## Adjusting share of P replaced by Sb to reach a target mean nearest-neighbour distance in GaP (wurtzite)

This entry records a search for the share of P replaced by Sb at which GaP (wurtzite) has a mean nearest-neighbour distance of 2.59 Å, to within 0.02 Å. All runs use PET-OMat-S in UPET. No settings other than 0, 25, 50, 87.5 and 100 % could be computed in this series.

The first run, at 50 %, gave 2.47 Å. As the value is too low and the direction is not yet known, a second point was calculated at 0 %. The result was 2.38 Å.

That step increased the distance to the target. The search was therefore continued on the other side, at 87.5 %, giving 2.59 Å. The target is thus met within the tolerance, and the search concludes.